The target is an ionisation energy of 5.75 eV for MnPbI2Cl2 (single layer), with a tolerance of 0.01 eV. The setting varied is the biaxial strain in its plane. Each run uses revPBE in GPAW 26.7.0. The structures used here come from an earlier relaxation with PBEsol. Calculations are available only at 0, +1.2, +2.4 and +4.8 %.

A first calculation at +4.8 % yields 5.88 eV. A value that is too high came from the first run. That run used a setting at the end of the range. The remaining candidates all lie on one side. +2.4 % comes next. The result is 5.81 eV.

A straight line through the last two runs reaches the target at about +0.3 %. The nearest available setting is 0 %. It gives 5.75 eV. This value is close enough to the target. The search is complete.